Pressure needed to reach a target density in ZnAu (CsCl type)

We look for the pressure at which the density of ZnAu (CsCl type) equals 15.039 g/cm³, allowing a tolerance of 0.060 g/cm³. The answer comes from calculations with LDA in GPAW 26.7.0. Keep in mind that runs exist only for 0, 5, 10 and 15 GPa, so the answer must be one of these settings.

Run one is made at 0 GPa. It gives 14.607 g/cm³.

Because pressure raises the density, a result that is too low tells us which side to search on. The next run uses 10 GPa and gives 15.422 g/cm³.

From the last two runs, a linear estimate places the target at roughly 5.3 GPa. The next run is at 5 GPa, the closest available setting, and yields 15.039 g/cm³.

This is close enough to 15.039 g/cm³ to stop, after three runs in total.